## Screening of crystals of three elements by longitudinal speed of sound

A search was made among 9 crystals of three elements for a longitudinal speed of sound of 3.1 km/s, within 0.2 km/s, with each candidate calculated in turn using PBEsol in Quantum ESPRESSO. The table below gives the known mean atomic mass of each candidate.

| candidate | mean atomic mass (u) |
|---|---|
| Ga2InN3 (I-4m2) | 49.4 |
| BaTiO3 (cubic perovskite) | 46.6 |
| PdRuGe (half-Heusler) | 93.4 |
| Ga4SbN3 (P-43m) | 55.3 |
| Zr3Si3N8 (R3) | 33.6 |
| Cs2IBr (Heusler) | 118.2 |
| HfGeO3 (R3m) | 59.8 |
| TiMoN2 (P4/mmm) | 43.0 |
| Mg4AuRh3 (Im-3m) | 75.4 |

Earlier results for crystals of three elements showed that those with a higher mean atomic mass mostly had a lower longitudinal speed of sound, and this guided the choice of candidates.

Ga2InN3 was calculated first, and its longitudinal speed of sound was found to be 6.5 km/s. As the value exceeded the target, the next candidate was PdRuGe, whose mean atomic mass was higher at 93.4 u. The result was 5.2 km/s. Being too high, the result led to the choice of Cs2IBr, a crystal with a higher mean atomic mass of 118.2 u, which yielded 2.2 km/s. The search, which comprised three runs in total, did not produce the wanted crystal. Its guiding rule and the results obtained up to that point required a mean atomic mass from 93.4 u to 118.2 u, and no remaining candidate met this condition. The nearest result, 2.2 km/s, belonged to Cs2IBr.